Which of the 12 crystals that contain tin has a transverse speed of sound of 1.10 km/s, within 0.07 km/s? We calculate the transverse speed of sound of one candidate after another with PBEsol in VASP.

Each candidate's mean atomic mass is known already. These values are listed below.

```
candidate              mean atomic mass (u)
TiNiSn (half-Heusler)                    75
Be2SiSnSb3As (P1)                        76
In2CdSnAsP3 (Cm)                         79
SnO (rock salt)                          67
MgAgSn (half-Heusler)                    84
BaSn2PbO6 (P4/mmm)                       68
Si5GeSn2 (Amm2)                          56
KSnSb (P6_3mc)                           93
W3SnO8 (Immm)                            67
Mg4GeSnO8 (P2/m)                         30
SnPb (P4/mmm)                           163
Si7GeSn2 (Imm2)                          51
```

For crystals that contain tin, earlier results indicate that the mean atomic mass and the transverse speed of sound mostly move in opposite directions, with a higher mean atomic mass going with a lower transverse speed of sound. We let this guide the search. Beginning with Mg4GeSnO8, we find a transverse speed of sound of 4.38 km/s. That is too high, so the next candidate should have a higher mean atomic mass: SnPb, with 163 u, which gives 1.09 km/s. This is the crystal we were looking for, so the search ends here after two runs.